Finding a crystal with a target mean nearest-neighbour distance among crystals of three elements

Among 9 crystals of three elements, the goal is a mean nearest-neighbour distance of 2.033 Å, within 0.020 Å. Candidates are calculated individually with GFN1-xTB using tblite 0.8.0.

As a guide, the mean atomic mass of all candidates is listed here.

| candidate | mean atomic mass (u) |
|---|---|
| SiGeSn (P3m1) | 73.1 |
| Si3GeSn (R3m) | 55.1 |
| Si7Ge3Sn4 (Imm2) | 63.5 |
| GaInAs2 (P3m1) | 83.6 |
| TlMo6Se8 (R-3) | 94.1 |
| Si2PbN4 (R3m) | 45.6 |
| Ga4As3P (P-43m) | 66.8 |
| Ga4As3P (Pmm2) | 66.8 |
| SiGe2C5 (I-42m) | 29.2 |

Earlier results for crystals of three elements suggest that a higher mean atomic mass usually goes with a larger mean nearest-neighbour distance, and we use that to guide the choice. Starting with Si7Ge3Sn4, the calculated mean nearest-neighbour distance is 2.489 Å. This is too high. Going to a lower mean atomic mass leads to SiGe2C5, at 29.2 u, which gives 1.739 Å. A linear estimate based on the last two results points to a mean atomic mass of around 42.6 u. I took Si2PbN4, whose mean atomic mass of 45.6 u is closest, and got 1.910 Å. Fitting a straight line to the last two results suggests a mean atomic mass of about 57.4 u. Among the remaining candidates, Si3GeSn (55.1 u) is nearest, and it gives 2.450 Å. At this point there is nothing left to try. The rule we used, together with the values already in hand, puts the mean atomic mass of the wanted crystal between 45.6 u and 55.1 u, with 2.033 Å as the aim. None of the untried candidates has a value in that range. For reference, Si2PbN4 came closest at 1.910 Å.